**Finding the pressure that gives WSeS (R3m) a wanted volume per atom**

We want the volume per atom of WSeS (R3m) to be 17.713 Å³, within 0.040 Å³, and vary the pressure to get there. The calculations use PBE+D3(BJ) in VASP. Possible runs are restricted to the settings 0, 1, 2 and 3 GPa.

Starting at 0 GPa, the value comes out as 18.581 Å³. So far the result is too high. From physics we know that pressure lowers the volume per atom. Following that, the next run is at 1 GPa, which gives 18.245 Å³. The linear estimate from the last two runs is about 2.6 GPa. The nearest setting that can be used is 3 GPa. It gives 17.726 Å³. The result falls within the tolerance. No further runs are needed.